This report tracks a search for the thickness of a film with (10-10) faces that brings the ionisation energy of InP (wurtzite) to 5.082 eV within 0.002 eV, using PBE in VASP. Before these calculations, all structures had been relaxed with LDA. Only the settings 3.6, 7.1, 10.7 and 14.3 Å are available for runs.

The first result, at 3.6 Å, is 5.200 eV.

Result of the first run: too high, at the end of the range of settings. The search therefore continues on the one remaining side, with 10.7 Å, which gives 5.083 eV. This is close enough to the target, and the search ends after two runs.